I was looking for one among 12 crystals of four elements with a band gap of 2.22 eV, to within 0.10 eV. Each candidate was calculated in turn in VASP using BLYP. All structures had been relaxed with PBE first, and the calculations here were done on those.

The table below gives the known mean atomic mass of each candidate.

```json
[
  {"candidate": "HfTi2GeO8 (P422)", "mean atomic mass (u)": 40},
  {"candidate": "Y2NbBiO7 (Imma)", "mean atomic mass (u)": 54},
  {"candidate": "Ba2HgB2O6 (R-3m)", "mean atomic mass (u)": 54},
  {"candidate": "Al6AsPN4 (Cm)", "mean atomic mass (u)": 27},
  {"candidate": "RbKNb2O6 (P4mm)", "mean atomic mass (u)": 41},
  {"candidate": "Al2GaInO6 (R3)", "mean atomic mass (u)": 33},
  {"candidate": "Fe6Co4NiPt (C2/m)", "mean atomic mass (u)": 69},
  {"candidate": "CsVAs2Te7 (C2)", "mean atomic mass (u)": 112},
  {"candidate": "GaCuAsBr (R3m)", "mean atomic mass (u)": 72},
  {"candidate": "Ni2CuAg3Sn2 (P-4m2)", "mean atomic mass (u)": 93},
  {"candidate": "HfTiPb2O6 (P4/mmm)", "mean atomic mass (u)": 74},
  {"candidate": "NaLaIrO4 (I4mm)", "mean atomic mass (u)": 60}
]
```

Earlier results for crystals of four elements showed that those with a higher mean atomic mass mostly had a smaller band gap, so I used that to guide the choice.

1. First I calculated NaLaIrO4. Its band gap was 0.00 eV.
2. Too low, so I moved to a lower mean atomic mass and tried Al6AsPN4, whose mean atomic mass is 27 u. The result was 2.35 eV.
3. A straight line through the last two results put the target at a mean atomic mass of about 29 u. Of the crystals left, Al2GaInO6 came nearest (33 u), and it gave 3.12 eV.
4. The step to Al2GaInO6 led away from the target, against expectation, so the mean atomic mass did not tell the whole story. The search continued. Since the value was too high, I went for Y2NbBiO7, with a higher mean atomic mass of 54 u. It came out at 2.18 eV.

The result was within the tolerance, so the search among the crystals ended here after four runs.